Here we have 14 crystals that contain zirconium. We want one whose longitudinal speed of sound is 4.5 km/s, give or take 0.1 km/s. The runs use PET-OMAD-S in UPET, one candidate at a time. We already have the volume per atom for all candidates from earlier calculations. They are listed below.

```
candidate           volume per atom (Å³)
Zr5HfN6 (C2/m)                     11.71
Zr2Hf2N3 (R3m)                     13.23
ZrPt3 (Cu3Au type)                 15.94
Zr3Hf2TiN6 (P3m1)                  11.25
Zr3WN4 (P-6m2)                     11.22
ZrSO (P2_13)                       15.22
ZrWSi3Ge (Amm2)                    15.03
ZrTiWSi6 (P2)                      14.36
ZrHfTi2N4 (Cmmm)                   10.55
ZrTiMo2Si4 (Pmm2)                  15.51
ScZrCo4Si4 (Cmmm)                  13.18
ZrHf (R-3m)                        21.88
Zr2TaGe2 (P4/mbm)                  17.88
ScZrBC2 (Cmcm)                     11.53
```

The volume per atom helps us here. In earlier results for crystals that contain zirconium, crystals with a larger volume per atom mostly had a lower longitudinal speed of sound.

1. We begin with Zr3Hf2TiN6 and obtain 6.8 km/s.
2. This is too high. So we pick a crystal with a larger volume per atom: ZrPt3, with 15.94 Å³. It gives 4.5 km/s.

This is the crystal we want. It took two runs to find it.